Our target is an estimated Vickers hardness of 6.04 GPa, within 0.20 GPa, among 13 crystals that contain phosphorus. The estimated Vickers hardness is calculated one crystal at a time with PBE in VASP 6.6.1.

We start from known values. Earlier calculations give the following formation energies:

| candidate | structure | formation energy (eV/atom) |
|---|---|---|
| Al3SbP2 | Imm2 | -0.431 |
| Al4PN3 | P-43m | -0.931 |
| In6SbAs2P3 | P31m | -0.186 |
| Al4SbAsP2 | Amm2 | -0.422 |
| Al4GaAs4P | R3m | -0.481 |
| Ga3BP4 | P-43m | -0.284 |
| AlGa3P4 | P-4m2 | -0.472 |
| Al3P2N | P3m1 | -0.593 |
| In4SbAsP2 | Amm2 | -0.170 |
| Al3InSb2P2 | Pmm2 | -0.262 |
| AlIn4As3P2 | R3m | -0.266 |
| In4P3N | P-43m | -0.057 |
| Al4AsP3 | R3m | -0.588 |

Earlier results give a guide for crystals that contain phosphorus: when the formation energy is higher, the estimated Vickers hardness is mostly lower.

We begin with In4SbAsP2, which gives 3.80 GPa. Below the target, so we choose Al4SbAsP2, whose formation energy of -0.422 eV/atom is lower, and obtain 5.93 GPa. At 5.93 GPa, Al4SbAsP2 reaches the target. The search needed two runs.